## Fe2Co2NiPd3 (P2/m): biaxial strain in the (001) plane required for a specified density

The task is to find the biaxial strain in the (001) plane at which the density of Fe2Co2NiPd3 (P2/m) reaches 9.964 g/cm³, within 0.020 g/cm³. Each run is an EAM calculation in LAMMPS. Only the settings -1.6, -0.8, 0, +0.8 and +1.6 % are supported for runs.

At +1.6 %, the first run yields 9.677 g/cm³. 0 % is chosen next because the value is too low and stretching a crystal usually lowers its density. The calculation returns 9.858 g/cm³. From the last two runs, a linear estimate places the target at about −0.94 %. At −0.8 %, the nearest setting available, the result is 9.954 g/cm³. The result matches the target 9.964 g/cm³ within the tolerance, so no further runs are needed.